### Screening crystals with the cubic perovskite structure for a target lattice parameter a

Which of 13 crystals with the cubic perovskite structure has a lattice parameter a of 4.11 Å within 0.08 Å? Lattice parameter a is calculated one candidate at a time with PET-OMat-S in UPET 0.3.1.

Each candidate with its mean atomic mass, known beforehand:

| candidate | mean atomic mass (u) |
|---|---|
| BaNbO3 | 56 |
| YCrO3 | 38 |
| NaGeI3 | 95 |
| CrPbO3 | 61 |
| LaFeS3 | 58 |
| KCdI3 | 106 |
| KSrH3 | 26 |
| CsPbCl3 | 89 |
| CsSnF3 | 62 |
| MgZrO3 | 33 |
| CsPbI3 | 144 |
| CsPbBr3 | 116 |
| CsPbF3 | 79 |

Among crystals with the cubic perovskite structure, those with a higher mean atomic mass have mostly had a larger lattice parameter a in earlier results, which guides the search. Candidate 1 is KCdI3, with a lattice parameter a of 6.00 Å. The value is above the target, so the next candidate has a lower mean atomic mass. This is MgZrO3 (33 u), which gives 4.11 Å. This crystal is the one looked for, and the search ends here.